The task was to identify, among 13 crystals that contain germanium, a crystal with a bulk modulus of 230.8 GPa ± 7.0 GPa. I calculated candidates one by one using r2SCAN in the unnamed code. From earlier calculations I already have the volume per atom for every candidate, as shown in the following table.

```json
[
  {"candidate": "SiGe6Sn5", "structure": "P31m", "volume per atom (Å³)": 27.32},
  {"candidate": "ZrGeO4", "structure": "Cmmm", "volume per atom (Å³)": 11.11},
  {"candidate": "RuWGe2", "structure": "Heusler", "volume per atom (Å³)": 14.41},
  {"candidate": "Si3GeO8", "structure": "C2/m", "volume per atom (Å³)": 8.15},
  {"candidate": "ZrGeO4", "structure": "I4_1/a", "volume per atom (Å³)": 10.48},
  {"candidate": "Ge2SnN4", "structure": "I-42d", "volume per atom (Å³)": 12.41},
  {"candidate": "GeC", "structure": "P6_3mc", "volume per atom (Å³)": 11.91},
  {"candidate": "SiGe7", "structure": "P-43m", "volume per atom (Å³)": 22.42},
  {"candidate": "Si3Ge", "structure": "P-4m2", "volume per atom (Å³)": 20.72},
  {"candidate": "TaWGe", "structure": "P3m1", "volume per atom (Å³)": 17.29},
  {"candidate": "GeSn2Te2Se2", "structure": "C2/m", "volume per atom (Å³)": 28.34},
  {"candidate": "In2SiGeO7", "structure": "Cm", "volume per atom (Å³)": 12.45},
  {"candidate": "FeCo2Ge", "structure": "Heusler", "volume per atom (Å³)": 11.59}
]
```

Earlier results for crystals that contain germanium show that those with a larger volume per atom mostly have a lower bulk modulus. I use this to guide the choice.

Starting candidate: TaWGe, result 179.6 GPa. Since the value falls short of the target, I took Ge2SnN4, whose volume per atom is smaller at 12.41 Å³. The result was 162.9 GPa. Contrary to the rule of thumb, Ge2SnN4 lies further from the target. The volume per atom is evidently not all that counts, and I went on with further candidates. To bring the value up, I picked ZrGeO4 (I4_1/a), with a smaller volume per atom (10.48 Å³), and got 228.2 GPa. This crystal is the one I was looking for.